# The share of Sr replaced by Ca at which Sr2HgSn (I4/mmm) reaches the wanted mean nearest-neighbour distance

I looked for the share of Sr replaced by Ca at which Sr2HgSn (I4/mmm) has a mean nearest-neighbour distance of 3.3832 Å, within 0.0100 Å. The runs used PBE in the unnamed code. We can only run it at 0, 25, 50, 75 and 100 %.

The first run, at 25 %, gave 3.4415 Å. That was above the target, and one run can't show the direction. A second run at 75 % gave 3.3523 Å. A linear estimate from the last two runs puts the target near 58 %. I used 50 %, the closest setting available. The result was 3.4230 Å. I could not reach 3.3832 Å. The neighbouring settings 50 % and 75 % bracket it, but both results are outside the tolerance. 75 % is closest, with 3.3523 Å. A straight line between them crosses the target near 64 %.